Search over strain along [11-20] under uniaxial stress for Al2GaInO6 (R3). Goal: density = 5.64 g/cm³ within 0.01 g/cm³. Runs: PBEsol, VASP. Runs are available only at -3, -1.5, 0, +1.5 and +3 %.

The first calculation, at 0 %, gives 5.72 g/cm³.
Because stretching a crystal usually lowers its density, a value that is too high calls for a step toward +1.5 %. Run at +1.5 %: 5.68 g/cm³.
A line through the last two results gives about +3.0 %. Nearest setting is +3 %, result 5.64 g/cm³.
That meets the tolerance. No further runs needed.